# Finding the share of S replaced by Te at which PdPtSe2S2 (single layer) reaches a set mean nearest-neighbour distance

We look for the share of S replaced by Te that brings the mean nearest-neighbour distance of PdPtSe2S2 (single layer) to 2.519 Å, within 0.010 Å, calculating each setting with PBE in VASP 6.6.1. The settings available for the runs are 0, 25, 50, 75 and 100 %, and no others.

Run one is at 25 %. It gives 2.345 Å.
This falls short of the target. A second run at 50 % shows how the value responds, giving 2.395 Å.
We keep going in the same direction, to 75 %, since the last step did not go far enough. The result is 2.451 Å.
The step helped but was too small. A run further along, at 100 %, gives 2.514 Å.
That result is close enough to the target of 2.519 Å, and we stop after four runs.